This page tracks a search: what biaxial strain in the (001) plane brings the density of In4NiAg (I422) to 8.23 g/cm³, to within 0.01 g/cm³? The calculations use PBE in the unnamed plane-wave code. Only -0.5, 0, +0.5 and +1 % are available as settings for the runs.

We start at +1 % and get 8.14 g/cm³. The current value is too low. Physics tells us that stretching a crystal usually lowers its density. On that basis we pick 0 % next and get 8.23 g/cm³. That is within the tolerance, so no further runs are needed.